### Maximum zone-centre phonon frequency without LO shift across crystals of four elements: a screening study

Among 16 crystals of four elements, the search is for one with a maximum zone-centre phonon frequency without LO shift of 373.52 cm⁻¹ within 20.00 cm⁻¹, using PET-OMat-S calculations in UPET 0.3.1, one candidate at a time.

Each candidate's bulk modulus, known from earlier calculations, appears in the following table.

| candidate | structure | bulk modulus (GPa) |
|---|---|---|
| CaFe4HgO8 | R3m | 123.19 |
| HfWMo2N4 | P2/m | 316.87 |
| NiPd3Pt2Si3 | Pm | 182.06 |
| Cu2Ru2SbAs | P4mm | 130.80 |
| Ga3In3As4P2 | Cm | 55.34 |
| InNi3AgBi | P3m1 | 105.66 |
| CeFeIrP2 | I-4m2 | 98.57 |
| HfTi2NbO8 | C222 | 176.96 |
| Zn5HgTe4Se2 | P3m1 | 43.60 |
| TiGa3In2Sb6 | Pmm2 | 40.72 |
| ZrHfTi2N4 | P2/m | 249.88 |
| Ta6VSiC4 | P-6m2 | 239.18 |
| YSc2InN4 | Cm | 166.58 |
| ZrCo6SiGe5 | P-6m2 | 172.45 |
| TiGa2InSb4 | Pmm2 | 40.96 |
| TiTa2NbO8 | C2/m | 206.91 |

Earlier results for crystals of four elements show that those with a higher bulk modulus mostly have a higher maximum zone-centre phonon frequency without LO shift, and this guides the choice.

First in line is NiPd3Pt2Si3, whose maximum zone-centre phonon frequency without LO shift is 399.01 cm⁻¹. The value lies above the target, so the search turns to a lower bulk modulus and takes ZrCo6SiGe5, at 172.45 GPa. This gives 387.35 cm⁻¹. Thus the crystal being looked for is found after two runs.